The question in this part is which of 16 crystals that contain silicon has an elastic constant C44 of 47 GPa, within 4 GPa, where the elastic constant C44 is calculated for one candidate at a time with LDA in GPAW. The table below gives the formation energy for each candidate, taken from earlier calculations.

```
candidate     structure  formation energy (eV/atom)
Mg2SiSnN4           I-4                       −1.01
HfNiSi     half-Heusler                       −0.88
TiSi2C3           I-4m2                       −0.08
CoRuSi2          P4/mmm                       −0.58
SiGe           wurtzite                        0.03
SiGe2Pb           P-4m2                        0.20
NiSi2          fluorite                       −0.46
TiSiO4            F-43m                       −3.10
CoSi2          fluorite                       −0.61
TiBeSi         P6_3/mmc                       −0.59
SiGe3             P-4m2                        0.01
MoSiGe             I4mm                       −0.39
TiSiSe           P4/nmm                       −0.98
ZnSiP2            I-42d                       −0.33
LiAlSi     half-Heusler                       −0.24
Si5Sn              P3m1                        0.10
```

Since earlier results for crystals that contain silicon show that a higher formation energy generally comes with a lower elastic constant C44, this was used as a guide in the search. The first candidate is TiSiSe, whose elastic constant C44 comes out as 102 GPa. This is too high, so the next candidate should have a higher formation energy: Si5Sn, with a formation energy of 0.10 eV/atom, which gives 45 GPa. This value is sufficiently close to the target, so this crystal is the one the search was aiming for.